This page records a search for the pressure that gives TaNbO4 (Cmmm) a lattice parameter c of 2.8559 Å, within 0.0020 Å. All runs were made with PBE in GPAW. Runs can be performed at the following settings only: 0, 4, 8 and 12 GPa.

A first run at 4 GPa gives 2.8879 Å. It is known that pressure usually shortens the lattice parameters. With the current value too high, the search was therefore moved to 8 GPa, which gave 2.8715 Å.

Linear estimation from the last two runs points to about 11.8 GPa, so 12 GPa is used as the nearest setting. This yields 2.8560 Å. This result is accepted, as it falls within the tolerance of the target. The search required three runs.